The minimum direct gap of HfS2 (CdI2 type) as a function of biaxial strain in the (0001) plane

For HfS2 (CdI2 type), we seek the biaxial strain in the (0001) plane that brings the minimum direct gap to 2.759 eV, allowing a deviation of 0.008 eV. The values come from GPAW calculations with HSE06@PBE. Relaxation of the crystal structures had been carried out with PBE+D3(BJ) before the present calculations. Calculations are available at -0.8, 0, +0.8 and +1.6 % and at no other settings.

We begin at 0 %, where the calculation yields 2.785 eV. This is too high. Since a single run does not show in which direction to move, a second run is made at +1.6 %. It gives 2.828 eV. Drawing a straight line through the two latest points, one expects the target at roughly -0.97 %. At -0.8 %, the nearest setting available, the calculation gives 2.745 eV. Between -0.8 % and 0 %, two adjacent settings, the target of 2.759 eV is passed, but both results miss it by more than the tolerance. Of these, -0.8 % comes nearest, at 2.745 eV. Linear interpolation places the target at about -0.52 %.